Which of 10 crystals that contain tin has a Fermi velocity of 9.8 ×10⁵ m/s, within 0.3 ×10⁵ m/s? I calculate the Fermi velocity candidate by candidate with LDA in SIESTA.

Known values of the mean nearest-neighbour distance, from earlier calculations, for each candidate:

```json
[
  {"candidate": "SnAs (rock salt)", "mean nearest-neighbour distance (Å)": 2.86},
  {"candidate": "LiScAuSn (F-43m)", "mean nearest-neighbour distance (Å)": 2.83},
  {"candidate": "InAgSn (P3m1)", "mean nearest-neighbour distance (Å)": 2.87},
  {"candidate": "Li2CdSn (Heusler)", "mean nearest-neighbour distance (Å)": 2.81},
  {"candidate": "NiAu2Sn (Heusler)", "mean nearest-neighbour distance (Å)": 2.77},
  {"candidate": "Co2NiSn (Heusler)", "mean nearest-neighbour distance (Å)": 2.51},
  {"candidate": "NiPt2Sn (P4/mmm)", "mean nearest-neighbour distance (Å)": 2.75},
  {"candidate": "GeSn2C (P3m1)", "mean nearest-neighbour distance (Å)": 2.32},
  {"candidate": "TiNi2Sn (Heusler)", "mean nearest-neighbour distance (Å)": 2.59},
  {"candidate": "TiSnN2 (R-3m)", "mean nearest-neighbour distance (Å)": 2.20}
]
```

I guide the choice by a trend seen in earlier results for crystals that contain tin: those with a larger mean nearest-neighbour distance mostly have a higher Fermi velocity.

The first candidate is Co2NiSn, which gives 2.0 ×10⁵ m/s. The last value is too low. I continue with InAgSn, whose mean nearest-neighbour distance of 2.87 Å is larger, and get 10.0 ×10⁵ m/s. This is the crystal sought. The search is complete.